## How the share of Li replaced by Na changes the lattice parameter a of LiTaO3 (R-3c)

Our task concerns LiTaO3 (R-3c). We look for the share of Li replaced by Na at which its lattice parameter a is 5.2524 Å, within 0.0200 Å. The calculations use SevenNet-0 and run in SevenNet. Only the following settings can be chosen for a run: 0, 25, 50, 75 and 100 %.

Our starting point is 50 %. There the calculation gives 5.4117 Å. We are too high. A single run cannot show the right direction. The second run, at 25 %, gives 5.3161 Å. The last two runs define a straight line. That line hits the target near 8 %. We run at 0 %, the nearest setting, and obtain 5.2422 Å. This value lies within the tolerance. The search ends after three runs.